The question was at which biaxial strain in the (11-20) plane the strain normal to the plane of AlGaInN3 (P3m1) comes to 0.812 %, within 0.070 %. We answered it with PET-OMat-S calculations in UPET 0.3.1. Calculations are available only at -1.5, -0.75, +0.75 and +1.5 %.

The first run, at +0.75 %, gave −0.350 %. So far the result is too low. It is known that a crystal that is stretched in a plane usually gets thinner across it. The search therefore moves to −0.75 %. There the value is 0.359 %. The last two runs define a straight line that meets the target at roughly −1.71 %. The nearest setting we could use was −1.5 %, and it gave 0.793 %. This meets the tolerance. In total, the search required three runs.